# Finding the biaxial strain in the (0001) plane that gives Ni4Si3Ge (R3) a set density

We want the biaxial strain in the (0001) plane at which the density of Ni4Si3Ge (R3) reaches 6.975 g/cm³, within 0.006 g/cm³. PBEsol calculations in VASP 6.6.1 answer this. Our data set gives results at -1, -0.5, 0, +0.5 and +1 % only.

The search starts at -0.5 %, with a result of 7.067 g/cm³.

Our current result is too high. Because stretching a crystal usually lowers its density, we choose +0.5 % next. That run gives 7.003 g/cm³.

Fit a straight line to the last two points. It predicts the target at about +0.94 %. At +1 %, the nearest setting, we obtain 6.972 g/cm³.

This is close enough. We end the search here.